### Picking out one of the crystals that contain sulfur by its minimum direct gap

We search 9 crystals that contain sulfur for a minimum direct gap of 1.72 eV, within 0.07 eV, calculating one candidate at a time with PBE in VASP. The structures come from an earlier relaxation with PBEsol.

We already know the mean atomic mass of every candidate, as the table shows.

```
candidate	mean atomic mass (u)
Pb5SeS4 (R-3m)	124.3
SrLuCuS3 (Cmcm)	70.4
Zn2TeS (P3m1)	72.6
SiSeS (P1)	46.4
CdSnTeS (P3m1)	97.7
Pb4Se3S (Pmmm)	137.2
Zn8SeS7 (P3m1)	51.7
Zn6SeS5 (P3m1)	52.6
Lu2MgS4 (spinel)	71.8
```

Earlier results for crystals that contain sulfur show that those with a higher mean atomic mass mostly have a smaller minimum direct gap. We use this to guide the choice.

The first candidate is SrLuCuS3. It gives 1.50 eV. We need a higher value, so we choose Zn6SeS5, with a lower mean atomic mass of 52.6 u. Its result is 1.69 eV. This is the crystal we are looking for, so the search stops here.